We set out to find which strain along [0001] under uniaxial stress gives Ru4Ge3C (R3) a volume per atom of 13.921 Å³, within 0.008 Å³, by calculating with PBE in Quantum ESPRESSO. Any answer has to come from a short list, since runs are available at 0, +0.5, +1 and +1.5 % and nowhere in between.

We begin at 0 %, which yields 13.905 Å³. So far the value is too low. Since stretching a crystal usually gives it more volume, the next setting to try is +0.5 %, which gives 13.943 Å³. Neither 0 % nor +0.5 % will do, although the target of 13.921 Å³ sits between their results. These are neighbouring settings, so nothing in between is available. The best that can be offered is 0 %, at 13.905 Å³, while a linear estimate places the ideal setting near +0.21 %.